## Density across crystals that contain gold and the search for a target value

Using PET-OMat-S in UPET 0.3.1, the density of 13 crystals that contain gold is calculated one at a time until one comes to 10.04 g/cm³, within 0.40 g/cm³.

For every candidate the mean atomic mass is already available, as shown in the following table.

```
candidate             mean atomic mass (u)
CoCu2Au3Sn6 (P-3m1)                 124.10
In6AgAu (R-3m)                      124.22
CuAu2 (P-3m1)                       152.50
Au3Pd (I4/mmm)                      174.33
In2Au (antifluorite)                142.20
InAu6Sb (Pmm2)                      177.30
CuAuSn2 (R3)                        124.48
GaCo4AuS8 (F-43m)                    54.21
LaCoAuGe2 (I-4m2)                   108.01
Li2AuGe (F-43m)                      70.87
LaGdAu4 (F-43m)                     180.67
Sr3Au2 (R-3)                        131.36
AgAu4 (R-3m)                        179.15
```

Earlier results for crystals that contain gold show that those with a higher mean atomic mass mostly have a higher density, so I used that to guide the choice.

Starting with LaGdAu4, the result was 13.43 g/cm³.

The result lies above the target. The next candidate was In2Au, with a lower mean atomic mass of 142.20 u, and it gave 9.65 g/cm³.

With 9.65 g/cm³, In2Au meets the target of 10.04 g/cm³. In all, this took two runs.